Screening crystals that contain silicon by band gap

Among 13 crystals that contain silicon, we look for a crystal whose band gap equals 5.958 eV within 0.200 eV. Each candidate is calculated in turn with HSE06+D3(BJ) in VASP. The calculations start from structures relaxed with r2SCAN+D3(BJ).

The table below lists the mean atomic mass of each candidate, which is known beforehand.

```
candidate	structure	mean atomic mass (u)
SiGeS4	I4_1/a	38.16
SiSe2	CdI2 type	62.01
SiSe2	Ibam	62.01
SiO2	CdI2 type	20.03
ZrSi3S8	C2/m	36.00
ZrSi3S8	P-3m1	36.00
SiTe2	Ibam	94.43
SiTe2	CdI2 type	94.43
Si3GeS8	I-42m	34.45
SiS2	P4_2/nmc	30.74
SiP	R3m	29.53
SiGe3S8	I-42m	41.87
Si3GeO8	I-42m	23.74
```

Earlier results for crystals that contain silicon show that those with a higher mean atomic mass mostly have a smaller band gap, and this trend guides the choice among the candidates. A first calculation for SiS2 gives 2.596 eV. This is too low, so we turn to a crystal with a lower mean atomic mass: SiO2, with 20.03 u, gives 8.363 eV. A linear estimate from the last two points suggests a mean atomic mass near 24.50 u. The closest remaining candidate is Si3GeO8, at 23.74 u, giving 5.880 eV. This crystal therefore matches the target of 5.958 eV, and the search stops after three runs.